Finding the strain along [001] under uniaxial stress that gives AlGaIn2Sb2As2 (Cm) its target transverse strain

At which strain along [001] under uniaxial stress does the transverse strain of AlGaIn2Sb2As2 (Cm) hit −0.18 %, within 0.04 %? We find out by running r2SCAN calculations in VASP 6.6.1. The settings available for runs are -1.6, -0.8, +0.8 and +1.6 %, and only those.

Our first run is at +1.6 %. It comes out at −0.39 %. So far the result is too low. We know that a crystal that is stretched in one direction usually shrinks across it, so that points to +0.8 % as the next setting. It gives −0.20 %. The search ends here, since this is within the tolerance. Total: two runs.